The aim is the biaxial strain in the (11-20) plane that brings the volume per atom of Ge3Sn (R3m) to 26.525 Å³, within 0.050 Å³. Calculations with PBEsol in GPAW answer this. Runs exist for -1, 0, +1 and +2 % and for no other setting.

At 0 %, the first run yields 25.765 Å³.

The result is too low. It is known that stretching a crystal usually gives it more volume, which points to +2 %. The run at +2 % gives 26.504 Å³.

This meets the target within tolerance, which ends the search.